## Finding the pressure that gives Ta2NbCo9 (P-3m1) a chosen mean nearest-neighbour distance

The aim here is to find the pressure at which Ta2NbCo9 (P-3m1) has a mean nearest-neighbour distance of 2.546 Å, within 0.001 Å. The mean nearest-neighbour distance was calculated with r2SCAN in VASP. Only the settings 0, 2.5, 5, 7.5 and 10 GPa are accessible in these calculations.

The search begins at 10 GPa, with a result of 2.516 Å. Our value is too low. We know that pressure usually brings the atoms closer together, so the next setting to try is 5 GPa, and it yields 2.530 Å. The linear estimate based on the last two runs is about -0.7 GPa. At 0 GPa, the nearest setting available, the result is 2.546 Å. The result falls within the tolerance, which completes the search after three runs.